Searching crystals of space group P-6m2 for a target transverse speed of sound

The task is to find which of 10 crystals of space group P-6m2 has a transverse speed of sound of 3.319 km/s, within 0.100 km/s. We calculate the transverse speed of sound for one candidate at a time with PBE in VASP.

Earlier calculations give the mean nearest-neighbour distance for each of the candidates, as listed below.

| candidate | mean nearest-neighbour distance (Å) |
|---|---|
| Ta2Nb3N5 | 2.2338 |
| Ga2InCuO4 | 2.0010 |
| Zr3MoN4 | 2.2391 |
| ScV2BrN2 | 2.1147 |
| Ta2SeC | 2.3924 |
| Sc3AlN4 | 2.1081 |
| Ni2SbAs | 2.4941 |
| NaCuHg | 2.8513 |
| Y2Te2Se | 2.9539 |
| InAg3 | 2.9378 |

Earlier results for crystals of space group P-6m2 show that those with a larger mean nearest-neighbour distance mostly have a lower transverse speed of sound. We use this to guide the choice.

1. For Sc3AlN4, the first crystal we try, the result is 4.571 km/s.
2. Since the result is too high, the next candidate should have a larger mean nearest-neighbour distance. We take Ni2SbAs (2.4941 Å) and get 2.239 km/s.
3. Drawing a straight line through the last two points, we expect the target near a mean nearest-neighbour distance of 2.3153 Å. We pick Zr3MoN4 (2.2391 Å), the nearest remaining, and get 3.403 km/s.

With this result, the crystal we were after has been found.